For Nb3Mo3C4 (P4mm), we searched for the biaxial strain in the (001) plane at which the mean nearest-neighbour distance equals 2.114 Å to within 0.002 Å, using r2SCAN as implemented in VASP. Only the settings -1.6, -0.8, 0, +0.8 and +1.6 % are accessible in these calculations.

A first run at +1.6 % gives 2.089 Å. Because the first run was made at an extreme setting and its value came out too low, the search can move in one direction only. With +0.8 %, the result is 2.096 Å. Fitting a straight line to the last two points gives an estimate of about -1.26 %. The next run is at the nearest available setting, -1.6 %, and gives 2.123 Å. A straight line through the last two runs reaches the target at about -0.80 %. The nearest available setting is -0.8 %, which gives 2.113 Å. This value is close enough to the target of 2.114 Å, and no further runs are needed.

The following table gives the complete list of runs, kept in the order in which they were done.

```
strain (%)	mean nearest-neighbour distance (Å)
1.6	2.089
0.8	2.096
-1.6	2.123
-0.8	2.113
```